# Strain along [001] under uniaxial stress required for a target density of states near the Fermi level in HfCrFe2 (P4/mmm)

This record addresses the following question: at which strain along [001] under uniaxial stress does the density of states near the Fermi level of HfCrFe2 (P4/mmm) reach 1.184 states/eV per atom, within 0.010 states/eV per atom? The answer is determined by calculations with PBE in GPAW. The search is restricted to the computed settings, namely -3.6, -2.4, -1.2 and 0 %.

A first calculation at 0 % gives 1.129 states/eV per atom. A value that is too low at the outermost setting leaves only one direction open. This was the outcome of the first run, and the search continued with -1.2 %, which gave 1.179 states/eV per atom. This is within the tolerance, and the search ends here.